# Finding the biaxial strain in the (001) plane that gives Al2B3N5 (Cm) a chosen density

We seek the biaxial strain in the (001) plane at which Al2B3N5 (Cm) has a density of 3.143 g/cm³, to within 0.010 g/cm³, and determine it with PBE calculations in GPAW 26.7.0. For this question the available settings are -4.5, -3, -1.5 and 0 %, and the answer must be drawn from among them.

The search starts at 0 %, where the calculation gives 2.900 g/cm³. It helps here to recall that stretching a crystal usually lowers its density. The value obtained so far is too low, so the next run uses -1.5 %, on the side this indicates, and yields 2.977 g/cm³. A straight line through the last two points meets the target at about -4.7 %. The nearest available setting, -4.5 %, yields 3.142 g/cm³. This lies within the tolerance of the target, so the search ends after three runs.

The table below lists every run described above, in the order in which it was made.

| strain (%) | density (g/cm³) |
|---|---|
| 0 | 2.900 |
| -1.5 | 2.977 |
| -4.5 | 3.142 |